There are 14 phosphorus-doped crystals to choose from. We want one whose substitution energy is 4.613 eV, to within 0.300 eV. The substitution energy is calculated for each candidate in turn, with MACE 0.3.16 at the MACE-MPA-0 level. Earlier calculations cover the change in volume per atom of each candidate. The values are collected in this table.

| candidate | crystal structure | defect | change in volume (%) |
|---|---|---|---|
| Cd5Te4Se | Cm | P-doped, cell of 30 atoms | −2.33 |
| Ta2C | CdI2 type | P-doped, cell of 27 atoms | 2.53 |
| ZrHf3O8 | P1 | P-doped, cell of 24 atoms | 5.24 |
| Cu4SbAs | P4mm | P-doped, +2.25% biaxial strain in the (001) plane, cell of 24 atoms | −0.79 |
| OsS2 | Pa-3 | P-doped, cell of 48 atoms | 0.21 |
| CuS | P6_3/mmc | P-doped, cell of 36 atoms | −0.07 |
| SrHfCO | R3m | P-doped, cell of 28 atoms | 5.03 |
| Sc2O3 | C2/m | P-doped, cell of 45 atoms | 2.61 |
| Ti2CN | I4_1/amd | P-doped, cell of 32 atoms | 3.13 |
| Al2InAs3 | C222 | P-doped, cell of 24 atoms | −1.01 |
| AlIn5As6 | Cm | P-doped, cell of 24 atoms | −1.01 |
| Si7Ge | Cm | P-doped, cell of 32 atoms | −0.89 |
| BaTi2As2O | P4/mmm | P-doped, cell of 24 atoms | 3.63 |
| CuAsS | Pnma | P-doped, cell of 48 atoms | −0.71 |

The choice is guided by earlier results for phosphorus-doped crystals. They show that a larger change in volume per atom mostly comes with a higher substitution energy.

1. The search begins with P-doped Si7Ge, which gives −0.092 eV.
2. The result is below the target. The next candidate should have a larger change in volume per atom. We take P-doped Ti2CN, whose change in volume per atom is 3.13 %, and get 3.389 eV.
3. A straight line through the last two points hits the target near a change in volume per atom of 4.54 %. The best remaining match is P-doped SrHfCO, at 5.03 %. Its result is 4.801 eV.

This crystal matches the target within the tolerance. The search is done.